Search over biaxial strain in the (110) plane for the wanted minimum direct gap of Si3N4 (I-43d)

We want the biaxial strain in the (110) plane at which the minimum direct gap of Si3N4 (I-43d) comes to 5.63 eV, give or take 0.02 eV, and we are finding it with HSE06@PBE in GPAW. All geometries come from an earlier relaxation with PBEsol. For now, the set of settings we can run is limited to -4.5, -3, -1.5 and 0 %.

We started at 0 % and got 5.74 eV. A value that is too high from the very end of the range narrows things down to one side. Our next run therefore used −3 %, and it returned 5.48 eV.

Following a straight line through the last two runs, the target should be near −1.3 %. At −1.5 %, the nearest setting available, we get 5.63 eV. That is within the tolerance, so the search ends here after three runs.